We want to find the share of S replaced by Se at which the lattice parameter b of Bi2Sb2Te3S3 (Cm) comes to 4.171 Å, to within 0.004 Å, using PBE+D3(BJ) calculations in VASP 6.6.1. We can run the calculation at 0, 16.7, 50, 83.3 and 100 %, but not at settings between these values.

At 16.7 %, the starting point, the result is 4.147 Å.

The value is below the target. With only one point we cannot yet see the direction, so the next run was at 0 %, giving 4.135 Å.

A straight line through the last two runs reaches the target at about 50 %. The nearest setting available is 50 %, and it gives 4.170 Å.

The value is within the tolerance, and we stopped the search at this point, after three runs in total.